**Finding the share of Se replaced by S at which GeSe (single layer) reaches the wanted lattice parameter b**

Using LDA in GPAW, I looked for the share of Se replaced by S that brings the lattice parameter b of GeSe (single layer) to 3.9925 Å, to within 0.0040 Å. Keep in mind that we can run it at 0, 25, 50, 75 and 100 %, and at no other setting.

The first run was at 0 %, with a result of 4.0020 Å. The first run was at one end of the available settings, and its result came out too high. That leaves only the settings on one side, so the next run used 50 %, which gives 3.9749 Å.

A linear estimate from the last two runs gives about 18 %. The next run was therefore at 25 %, the nearest available setting, with a result of 3.9914 Å. That meets the target within the tolerance, so there was no need to go further. In all, the search used three runs.